# Screening crystals that contain hafnium for a target Young's modulus

This search covers 15 crystals that contain hafnium. The aim is a Young's modulus of 248 GPa, within 9 GPa, calculated with SevenNet-0+D3(BJ) in SevenNet, one crystal after another.

The table lists the formation energy of every candidate, taken from earlier calculations.

\begin{tabular}{lrr}
\hline
candidate & structure & formation energy (eV/atom) \\
\hline
HfTiBrN2Cl & Pm & -1.77 \\
HfTiBr2N2 & P2\_1/m & -1.71 \\
HfSnSe2S2 & P2/m & -0.98 \\
ZrHfSn2S8 & Pm & -1.10 \\
Hf2Ti2Br3N4Cl & Pm & -1.75 \\
HfTi2SiO8 & Immm & -3.08 \\
Hf2SiSnO8 & Cmm2 & -2.86 \\
ZrHf3Se8 & P-42m & -1.20 \\
Hf4SiGeSn2O16 & Pmmm & -2.77 \\
HfTiPb2O6 & Amm2 & -2.53 \\
Hf3Se2S4 & P-3m1 & -1.59 \\
HfSiGe2O8 & C2/m & -2.41 \\
HfTiSe4 & P2\_1 & -1.13 \\
Hf2SiSnO8 & Imm2 & -2.85 \\
HfSnSe2S2 & Pm & -1.00 \\
\hline
\end{tabular}

For crystals that contain hafnium, earlier results link a higher formation energy to a lower Young's modulus in most cases. That guides which candidate comes next. We start with HfTiPb2O6 and get 106 GPa. Below target, so a lower formation energy is next: HfTi2SiO8 (-3.08 eV/atom) gives 259 GPa. We fit a straight line to the last two results and find a formation energy of about -3.04 eV/atom. Among the rest, Hf2SiSnO8 (Cmm2) (-2.86 eV/atom) is nearest. It gives 269 GPa. Hf2SiSnO8 (Cmm2) goes the wrong way despite its formation energy. The formation energy alone does not decide the outcome, and the search goes on. Since the value is too high, we try Hf4SiGeSn2O16, which has a higher formation energy (-2.77 eV/atom). Result: 248 GPa. That settles it. This crystal is the one sought, found after four runs.